Locating the biaxial strain in the (11-20) plane at which LiAlO2 (R-3m) attains a given band gap

Calculations with SCAN in VASP 6.6.1 are used to locate the biaxial strain in the (11-20) plane at which the band gap of LiAlO2 (R-3m) reaches 7.55 eV to within 0.02 eV. All structures used here were relaxed beforehand with LDA. Runs are limited to -0.5, 0, +0.5 and +1 %, and no intermediate settings are available.

Starting at +0.5 %, we obtain 7.61 eV.

As the result is too high and the direction of change is not yet known, a second calculation follows at −0.5 %. It yields 7.77 eV.

A linear estimate from the last two results places the target near +0.88 %. We therefore run at +1 %, the closest available setting, and obtain 7.52 eV.

Between the neighbouring settings +0.5 % and +1 % the result passes the target of 7.55 eV, but neither of them falls within the tolerance. Of the two, +1 % comes closest, with 7.52 eV. Interpolating linearly, the target would be reached at about +0.83 %.

All runs mentioned in this section appear in the table that follows, arranged in the order of their execution.

| strain (%) | band gap (eV) |
|---|---|
| 0.5 | 7.61 |
| −0.5 | 7.77 |
| 1 | 7.52 |